Finding a crystal with a given work function among films that contain germanium

The target is a work function of 4.33 eV, with a tolerance of 0.05 eV, and the candidates are 10 films that contain germanium. Their work function is calculated one by one with PBE in GPAW. Earlier calculations give the mean nearest-neighbour distance for each candidate, as shown in the following table.

| candidate | crystal structure | film | mean nearest-neighbour distance (Å) |
|---|---|---|---|
| RhGe(001) | Pnma | 6.5 Å | 2.461 |
| CoIrSiGe(100) | P2_1 | 9.3 Å | 2.338 |
| YScAlGe2Sn(100) | – | 10 Å, Sc at the surface | 2.800 |
| Al2Mo3Ge4(001) | – | 12 Å, Al at the surface | 2.662 |
| GePb(0001) | – | 12 Å, Ge at the surface | 3.113 |
| Ni2SiGe(110) | Pmm2 | 4.6 Å | 2.350 |
| Ni2Ge(001) | Pnma | 10.9 Å | 2.393 |
| MnGeSn(100) | P4/nmm | 10.8 Å | 2.580 |
| Co3PdGe4(100) | C2/m | 17.3 Å | 2.411 |
| MoGeO4(010) | Cmmm | 6.7 Å | 1.890 |

Earlier results for films that contain germanium indicate that a larger mean nearest-neighbour distance mostly goes together with a smaller work function. The choice of candidates was based on this.

The first candidate is Co3PdGe4(100), and its work function comes out as 4.57 eV. The value exceeds the target, and the search therefore moves to a larger mean nearest-neighbour distance. For RhGe(001), with a mean nearest-neighbour distance of 2.461 Å, the result is 4.64 eV. For RhGe(001), the value moved away from the target rather than towards it. The mean nearest-neighbour distance therefore does not determine the outcome on its own, and the search goes on. With the result too high, Al2Mo3Ge4(001) is chosen next for its larger mean nearest-neighbour distance of 2.662 Å. It gives 3.49 eV. A straight line through the last two results puts the target at a mean nearest-neighbour distance of about 2.515 Å. Of the remaining candidates, MnGeSn(100) comes nearest, with 2.580 Å, and it gives 4.33 eV. With this result the search is complete: this crystal is the one that was looked for, and it took four runs to find it.